Finding a crystal with a wanted formation energy among crystals of space group R-3

The aim is to find, among 12 crystals of space group R-3, a crystal whose formation energy is -0.3798 eV/atom within 0.0800 eV/atom. Each candidate is calculated in turn with PBEsol in GPAW. Each candidate's mean nearest-neighbour distance is known from earlier calculations and appears in the following table.

| candidate | mean nearest-neighbour distance (Å) |
|---|---|
| Mn3WO6 | 1.97 |
| HfCdB2O6 | 1.55 |
| TlAgGe2O6 | 2.02 |
| ZnSiO3 | 1.82 |
| Rh3Se8 | 2.46 |
| IrRu3Se8 | 2.45 |
| InBiO3 | 2.19 |
| PdPt3As8 | 2.45 |
| Li6MoO6 | 1.93 |
| ZnCdC2O6 | 1.47 |
| MgTiBi2O6 | 2.06 |
| CaLa2FeO6 | 2.02 |

Earlier results for crystals of space group R-3 link mean nearest-neighbour distance and formation energy: where the mean nearest-neighbour distance is larger, the formation energy is mostly higher. This rule guides the search. The first candidate is TlAgGe2O6, and its formation energy comes out as -1.1000 eV/atom. Since the value is too low, InBiO3 follows, with its larger mean nearest-neighbour distance of 2.19 Å. The result is -1.3894 eV/atom. Contrary to the rule of thumb, InBiO3 lands further from the target. Mean nearest-neighbour distance alone does not decide the outcome, and the search continues. Since the value is too low, Rh3Se8 follows, with its larger mean nearest-neighbour distance of 2.46 Å. The result is -0.4281 eV/atom. Its result matches the target of -0.3798 eV/atom within the tolerance, and the search stops after three runs.